### Searching among crystals that contain tungsten for a target maximum zone-centre phonon frequency without LO shift

To find a crystal with a maximum zone-centre phonon frequency without LO shift of 789.94 cm⁻¹, within 20.00 cm⁻¹, among 10 crystals that contain tungsten, the candidates are calculated successively with PET-OMat-S+D3(BJ) in UPET. The bulk modulus of each candidate is known from earlier calculations and is listed below.

\begin{tabular}{lr}
\hline
candidate & bulk modulus (GPa) \\
\hline
Li2TiWO6 (R3) & 128.1 \\
W4TeSe7 (Cm) & 54.0 \\
WMoSe3S (P2\_1/m) & 54.5 \\
WMoTe4 (C2/m) & 52.3 \\
WMo3S8 (Imm2) & 60.2 \\
W2TeS3 (Pmc2\_1) & 57.2 \\
TiWBi2O8 (C2) & 141.0 \\
WMoSe3S (Pmn2\_1) & 56.1 \\
WMoTe2S2 (Cm) & 48.7 \\
WMo4S10 (Cm) & 58.4 \\
\hline
\end{tabular}

Previous results for crystals that contain tungsten indicate that the maximum zone-centre phonon frequency without LO shift is mostly higher where the bulk modulus is higher. This relation informs the selection. The search begins with WMoSe3S (P2_1/m), whose maximum zone-centre phonon frequency without LO shift is calculated to be 409.08 cm⁻¹. Being too low, this value points to a crystal with a higher bulk modulus. TiWBi2O8, with 141.0 GPa, is calculated next and gives 778.57 cm⁻¹. Accordingly, this is the crystal that was looked for, and no further candidates need be examined.